Target density of Zn3SO2 (Cmc2_1) and the corresponding biaxial strain in the (001) plane

The task is to find the biaxial strain in the (001) plane at which the density of Zn3SO2 (Cmc2_1) reaches 4.91 g/cm³, to within 0.01 g/cm³. Calculations with PET-OMat-S in UPET are used to answer it. For this study, calculations are possible at 0, +0.5, +1 and +1.5 % and at no other setting.

A first calculation at 0 % yields 4.93 g/cm³. The result stands too high, and stretching a crystal usually lowers its density. On that basis +1 % is chosen next and gives 4.88 g/cm³. The last two runs, joined by a straight line, point to about +0.40 %. The run at +0.5 %, the nearest available, gives 4.90 g/cm³. The result is within tolerance of the target of 4.91 g/cm³, and the search closes here.